# Search for the strain along [0001] under uniaxial stress that gives Mg4SiGeO8 (P3m1) the wanted volume per atom

Using VASP 6.6.1 with PBEsol, a series of runs for Mg4SiGeO8 (P3m1) was made to locate the strain along [0001] under uniaxial stress that gives a volume per atom of 10.733 Å³ to within 0.008 Å³. At -1.6, -0.8, 0, +0.8 and +1.6 %, and at no other setting, runs could be performed.

Starting at +0.8 %, the calculation yields 10.777 Å³. Given that stretching a crystal usually gives it more volume, and that the value so far is too high, the next setting is -0.8 %. It gives 10.693 Å³. A linear estimate from the last two points puts the target near -0.04 %, so the next run is at 0 %, the closest available setting. It yields 10.733 Å³. The result meets the target of 10.733 Å³ within the tolerance, which ends the search.